This exercise looks for a band gap of 3.319 eV, within 0.200 eV, among 13 crystals that contain oxygen. Candidates are run one after the other with AM05+U in VASP 6.6.1. Before the calculations, each structure was relaxed using r2SCAN. Each candidate's mean atomic mass is already available. The table lists it.

| candidate | structure | mean atomic mass (u) |
|---|---|---|
| Si2GeO6 | C222 | 24.98 |
| PbTiO3 | P2_1/m | 60.61 |
| Hf3WO8 | C2/m | 70.61 |
| CaMnC2O6 | R-3 | 21.50 |
| Si2SnO6 | C222 | 30.10 |
| MgZnO2 | P3m1 | 30.42 |
| ZrTiAl4O10 | Amm2 | 25.44 |
| Ti3WO8 | C2/m | 37.95 |
| VFeO4 | Cmcm | 28.46 |
| Mg4Zn3NiO8 | P3m1 | 30.00 |
| Si2CO6 | C222 | 18.24 |
| TiAl2O5 | Cmcm | 22.73 |
| ZrAl2O5 | Cmcm | 28.15 |

Within crystals that contain oxygen, earlier results show that the band gap is mostly smaller when the mean atomic mass is higher. Candidates are chosen with this in mind. For MgZnO2, the first candidate, the calculation gives 2.339 eV. This is too low, so the next candidate has a lower mean atomic mass: TiAl2O5, with 22.73 u. It gives 3.414 eV. This crystal is the one that was looked for, and the search ends.